### Screening of crystals of space group R-3c for a target band gap

A band gap of 5.2 eV, within 0.3 eV, is sought among 9 crystals of space group R-3c. For this purpose, the candidates are calculated individually with VASP at the HSE06 level. Structural relaxation was carried out with r2SCAN before the calculations reported here.

The table below summarizes the mean atomic mass of each candidate, which does not need to be calculated.

```
candidate  mean atomic mass (u)
LaYO3                        55
Ga2O3                        37
NiBiO3                       63
KBe2BO3F2                    17
AlBO3                        17
LaCoO3                       49
TeS3                         56
NbCuO3                       41
CaCO3                        20
```

For crystals of space group R-3c, a higher mean atomic mass has been found in earlier results to go mostly with a smaller band gap, and the selection was guided accordingly. The search is started with LaCoO3, which gives 2.6 eV. As the value falls short of the target, a candidate with a lower mean atomic mass is chosen, namely Ga2O3 (37 u), which yields 4.6 eV. A crystal with a lower mean atomic mass is required because the result lies below the target. CaCO3, with a mean atomic mass of 20 u, is calculated next and gives 7.1 eV. No further candidate was identified. On the basis of the calculated values and the rule applied throughout the search, a mean atomic mass between 20 u and 37 u would be required, and no untried crystal lies in this range. The closest value obtained was 4.6 eV, for Ga2O3.